A maximum zone-centre phonon frequency without LO shift of 624.08 cm⁻¹, within 3.00 cm⁻¹, is targeted for LiRuN (P6_3mc) by varying the biaxial strain in the (0001) plane. All runs were made in SIESTA with PBE. Runs can only be performed at the following settings: 0, +0.8, +1.6 and +2.4 %.

A first calculation was made at 0 %, giving 637.57 cm⁻¹. The first run was made at an extreme of the available settings, and its result was too high. Only settings on one side therefore remain, so +0.8 % was tried next. This gave 623.69 cm⁻¹. With this, the tolerance is satisfied and the search was stopped.